This memo sets out a search among 15 point defects in crystals that contain silicon for a substitution energy of 2.47 eV within 0.10 eV, calculating one candidate at a time with PET-MAD-S 1.6 in UPET 0.3.1.

Values of change in volume per atom from earlier calculations are available for all candidates and are given here.

| candidate | crystal structure | defect | change in volume (%) |
|---|---|---|---|
| TlPt5Si | P4/mmm | Pb-doped, +2.25% biaxial strain in the (001) plane, cell of 28 atoms | 0.32 |
| Si7Ge3 | Cm | Al-doped, cell of 30 atoms | 1.11 |
| SiGe3 | Cm | In-doped, cell of 36 atoms | 1.33 |
| TiPtSi | Pnma | Al-doped, cell of 24 atoms | 0.78 |
| Pt2MoSi3 | Pmc2_1 | Ga-doped, cell of 24 atoms | 0.46 |
| SrAuSi3 | I4mm | In-doped, cell of 25 atoms | 2.59 |
| ZnCu2SiTe4 | I-42m | As-doped, cell of 32 atoms | −1.61 |
| WSiC2 | R3m | B-doped, cell of 28 atoms | 0.95 |
| SrAl2Si2 | P-3m1 | Zn-doped, cell of 30 atoms | −0.02 |
| Si2GeC | P3m1 | N-doped, cell of 32 atoms | 0.58 |
| SiGe9 | R3m | Sb-doped, cell of 40 atoms | 1.57 |
| SiGe7 | Amm2 | P-doped, cell of 32 atoms | 0.25 |
| SiGeSn2O8 | Imm2 | Al-doped, cell of 48 atoms | −1.52 |
| Si3Ge3N8 | Pm | In-doped, cell of 28 atoms | 3.67 |
| TaSi2 | P6_222 | Al-doped, cell of 27 atoms | 0.81 |

The selection draws on earlier results for point defects in crystals that contain silicon, in which a larger change in volume per atom has mostly been accompanied by a higher substitution energy.

1. Starting with P-doped SiGe7, the substitution energy comes out at 0.46 eV.
2. The value falls short of the target. We therefore moved to In-doped SrAuSi3, whose change in volume per atom is larger at 2.59 %, and obtained 1.67 eV.
3. This is below the target, so a crystal with a larger change in volume per atom was chosen next: In-doped Si3Ge3N8, whose change in volume per atom is 3.67 %. It gives 3.07 eV.

Outcome: no match found. The guiding rule, taken together with the results so far, places the change in volume per atom of the required crystal between 2.59 % and 3.67 %. No untried candidate lies in that interval. Closest result recorded: In-doped Si3Ge3N8, with 3.07 eV.